Matching a target electron affinity within a set of films that contain sulfur

The question here is which of 14 films that contain sulfur has an electron affinity of 4.84 eV to within 0.08 eV. We calculate the electron affinity candidate by candidate with PBEsol, using VASP. The following table collects the band gap for each candidate, as obtained in earlier calculations.

| candidate | crystal structure | film | band gap (eV) |
|---|---|---|---|
| Pb5TeSe2S2(11-20) | R-3m | 4.3 Å | 1.5 |
| Zr3Hf3S4O8(001) | – | 8 Å, S at the surface | 2.0 |
| SnS(110) | Pnma | 5.6 Å | 0.8 |
| Sn2TeS(010) | Cm | 6.4 Å | 0.2 |
| Ga2In2Te5S(010) | Cm | 4.2 Å | 1.5 |
| GeSnTeS(11-20) | R3m | 4.1 Å | 1.0 |
| BaSeS3(001) | P2_1/m | 6.8 Å | 1.3 |
| BaZrS3(001) | Pnma | 3.5 Å | 0.6 |
| MgS(001) | rock salt | 15.5 Å | 2.8 |
| Hg4TeSeS2(010) | Cm | 10.8 Å | 0.4 |
| Zn4HgS5(11-20) | R3m | 3.8 Å | 2.3 |
| KInS2(11-20) | R-3m | 5.8 Å | 1.7 |
| ZnGa2TeS3(101) | – | 9 Å, Te at the surface | 1.5 |
| Sn2SeS3(110) | Imm2 | 15.7 Å | 0.5 |

We are guided by earlier results for films that contain sulfur, in which a larger band gap mostly came with a smaller electron affinity.

For Pb5TeSe2S2(11-20), the first candidate, we obtain 3.29 eV. To bring the result up, we pick a crystal with a smaller band gap, namely Hg4TeSeS2(010) (0.4 eV), and obtain 4.82 eV. This is close enough to 4.84 eV to satisfy the tolerance, and we take this crystal as the result.